Among 11 crystals of two elements, I looked for one with a band gap of 2.525 eV within 0.200 eV, calculating the band gap with HISS in the unnamed code for one candidate at a time. I took the crystal structures from earlier relaxations performed with r2SCAN. The following table lists the mean atomic mass, already known for every candidate.

| candidate | mean atomic mass (u) |
|---|---|
| AlSb (wurtzite) | 74 |
| Si11Ge (P3m1) | 32 |
| CaCl2 (Pnma) | 37 |
| V2O5 (Pmmn) | 26 |
| Ta8Pd (I4/mmm) | 173 |
| AlAg8 (I4/mmm) | 99 |
| Ta3W5 (Im-3m) | 183 |
| SiN (Pnnm) | 21 |
| PbTe (NiAs type) | 167 |
| CdS (zinc blende) | 72 |
| NbIr (P4/mmm) | 143 |

Earlier results for crystals of two elements show that those with a higher mean atomic mass mostly have a smaller band gap. I used this trend to guide the choice of candidates.

1. The first candidate was V2O5, for which I obtained a band gap of 4.180 eV.
2. The value exceeds the target. I therefore chose a candidate with a higher mean atomic mass, namely CdS (72 u), and obtained 2.568 eV.

This crystal is therefore the one I was looking for.